We seek the strain along [100] under uniaxial stress at which TaV2W3 (Cmmm) has a transverse strain of 0.243 %, within 0.050 %. The calculations use PET-OMat-S in UPET. Only the following settings can be computed: -1.5, -0.75, +0.75 and +1.5 %.

First run: at +0.75 %, the value is −0.255 %. The value so far is too low. We know that a crystal that is stretched in one direction usually shrinks across it. The next setting is therefore −1.5 %. It gives 0.531 %. Draw a straight line through the last two points. It meets the target near −0.68 %. At −0.75 %, the closest setting, we get 0.264 %. This matches the target of 0.243 % within the tolerance. The search ends after three runs.

All runs from the steps above are collected below in the order in which they were made.

| strain (%) | transverse strain (%) |
|---|---|
| 0.75 | −0.255 |
| −1.5 | 0.531 |
| −0.75 | 0.264 |